**Finding the pressure that gives HfS2 (CdI2 type) a chosen minimum direct gap**

We seek the pressure at which HfS2 (CdI2 type) has a minimum direct gap of 1.71 eV, to within 0.03 eV, and we use PBEsol in Elk to find it. The crystal structures used here come from an earlier relaxation with HSE06+D3. We can run the calculation only at 0, 2, 4 and 8 GPa.

The first run, at 0 GPa, gives 1.82 eV. An extreme setting starts the search, and its result exceeds the target. This leaves candidates on one side only. Among them, 2 GPa comes next and gives 1.72 eV. Here the result reaches the target of 1.71 eV within the tolerance, and the search ends.